**Screening crystals that contain boron for a target Debye temperature**

Which of 14 crystals that contain boron has a Debye temperature within 30.00 K of 659.51 K? Candidates are calculated one by one with PBEsol in the unnamed code. Known values of mean atomic mass for all candidates are listed here.

```
candidate         mean atomic mass (u)
GaB3As4 (P3m1)                   50.23
NbVBC (R3m)                      41.67
RbBF4 (Cmcm)                     28.71
Ga4BSb2As3 (R3m)                 75.80
B4AsP3 (Cm)                      26.39
GaCu2BSe4 (I-4)                  65.44
TiTaB2 (P4/mmm)                  62.61
NbVBC (P3m1)                     41.67
InB2SbP2 (P3m1)                  53.36
VB2 (P6_3/mmc)                   24.19
Al5B3N8 (Pm)                     17.46
AlRe2B2 (Cmmm)                   84.20
GaBP2 (P3m1)                     35.62
LuB2C2 (P4/mbm)                  44.12
```

The candidates are crystals that contain boron. For such crystals that contain boron, earlier results link a higher mean atomic mass with a lower Debye temperature in most cases. The choice relies on this link.

The first calculation, for GaCu2BSe4, yields a Debye temperature of 324.88 K.

Below target. Next is NbVBC (R3m), chosen for its lower mean atomic mass (41.67 u), with the result 766.07 K.

Joining the two most recent results by a straight line indicates a mean atomic mass of about 47.41 u. Among those left, GaB3As4 (50.23 u) lies nearest and gives 502.74 K.

Fitting a straight line to the last two points gives a target mean atomic mass near 45.13 u. LuB2C2, with 44.12 u, is the nearest candidate left and gives 641.12 K.

This is within the tolerance. The search ends after four runs with this crystal.